**The formation energy of crystals that contain scandium and the selection of a candidate**

The question was which of 12 crystals that contain scandium had a formation energy of −1.36 eV/atom, within 0.04 eV/atom. The formation energy was calculated with PBEsol in VASP 6.6.1, one candidate at a time. The table below lists the volume per atom of the candidates, taken from earlier calculations.

```
candidate,structure,volume per atom (Å³)
ScTi6Mo,P-6m2,17.0
Sc3ZrHf4Si4Ge4,Cm,17.6
LaMgScO4,I4mm,12.1
Sc2AlInN4,I4/mmm,10.9
ScNbN2Cl2,P-6m2,16.7
YScGaN3,Imm2,11.8
ScPb2SbS6,Fm-3m,23.4
NaScTe2,I4/mcm,29.8
ScNO4,I-4,10.0
Sc2CuSnN4,P-6m2,13.1
Sc2C3N6,C2/m,10.7
Sc2Al2GaInN6,Cm,12.6
```

Previous results had indicated that, among crystals that contain scandium, a larger volume per atom usually meant a higher formation energy, and candidates were chosen with this in view. A first calculation, for NaScTe2, gave a formation energy of −0.96 eV/atom. The result exceeded the target, and a candidate with a smaller volume per atom was chosen, ScPb2SbS6 at 23.4 Å³. This gave −0.42 eV/atom. For ScPb2SbS6, the value moved away from the target rather than toward it. This showed that the volume per atom did not decide everything, and the search was continued. Since the result was too high, the search moved to ScNbN2Cl2, a crystal with a smaller volume per atom of 16.7 Å³. Its value was −1.07 eV/atom. A linear estimate from the last two results placed the target near a volume per atom of 13.7 Å³. The closest remaining candidate was Sc2CuSnN4, with 13.1 Å³, which gave −0.60 eV/atom. Contrary to the rule of thumb, Sc2CuSnN4 gave a value further from the target. The volume per atom was thus not the only factor, and the search continued. Since the result was too high, the search moved to ScNO4, a crystal with a smaller volume per atom of 10.0 Å³. Its value was −1.38 eV/atom. It was thus the crystal that had been looked for, with a result matching the target of −1.36 eV/atom.